The aim here is to find the pressure at which GaInN2 (P3m1) has a mean nearest-neighbour distance of 1.980 Å, within 0.002 Å. The mean nearest-neighbour distance was calculated with PBEsol in Quantum ESPRESSO. The setting can take only the values 0, 3, 6 and 9 GPa, and no other values were available for the calculations.

The first run, at 0 GPa, gives 1.993 Å. Our value is too high. We know that pressure usually brings the atoms closer together, so the next setting to try is 6 GPa, and it yields 1.970 Å. The linear estimate based on the last two runs is about 3.4 GPa. At 3 GPa, the nearest setting available, the result is 1.981 Å. That result lies within the tolerance, so the search stops after three runs.